## Selecting among crystals of space group Imm2 a crystal with a prescribed effective hole mass

Using r2SCAN in GPAW, the effective hole mass is calculated for one candidate after another, in order to find which of 11 crystals of space group Imm2 reaches 0.16 mₑ within 0.01 mₑ. Earlier calculations provide the minimum direct gap for every candidate, as shown below.

| candidate | minimum direct gap (eV) |
|---|---|
| GaB2Sb2As | 1.4 |
| Al2BAsP2 | 1.7 |
| MgZn2Se3 | 2.3 |
| SiGe5 | 0.9 |
| Ga3AsP2 | 1.8 |
| SiGe2 | 1.3 |
| SrGe6N8 | 3.7 |
| B3AsP2 | 2.1 |
| Al3AsP2 | 1.9 |
| Si5Ge | 1.3 |
| SiC | 1.9 |

Earlier results for crystals of space group Imm2 show that those with a larger minimum direct gap mostly have a larger effective hole mass. This guides the choice of candidates. The first crystal calculated is SiGe2, with a result of 0.13 mₑ. The value is too low. Taking GaB2Sb2As next, whose minimum direct gap is 1.4 eV and thus larger, gives 0.16 mₑ. This lies within the tolerance, and the crystal is accordingly the one sought.